Which of the 10 crystals that contain silicon has a density of 4.9 g/cm³, to within 0.2 g/cm³? The density is calculated for one candidate at a time with PBE in VASP. The table below gives the known mean atomic mass of every candidate.

| candidate | structure | mean atomic mass (u) |
|---|---|---|
| LuBeSi4 | P-3m1 | 49.4 |
| VSi | rock salt | 39.5 |
| MgSi3N | Pm-3m | 24.5 |
| Co3NiSi8 | P4/mmm | 38.3 |
| Mo3Si | Cu3Au type | 79.0 |
| Ru4Si3 | P6/mmm | 69.8 |
| Ta2SiO3 | P-62m | 73.0 |
| Si2Bi2Te | P-3m1 | 120.3 |
| Si13C3 | P1 | 25.1 |
| Si6C | Pm-3m | 25.8 |

The choice of candidate is guided by earlier results for crystals that contain silicon: in these, the mean atomic mass and density mostly rise together, so a higher mean atomic mass points to a higher density.

The calculation for LuBeSi4, the first candidate, yields a density of 5.2 g/cm³. As the value exceeds the target, a crystal with a lower mean atomic mass is chosen next. This is Co3NiSi8, at 38.3 u, and the result is 4.9 g/cm³. The value is close enough to 4.9 g/cm³, so this is the crystal required.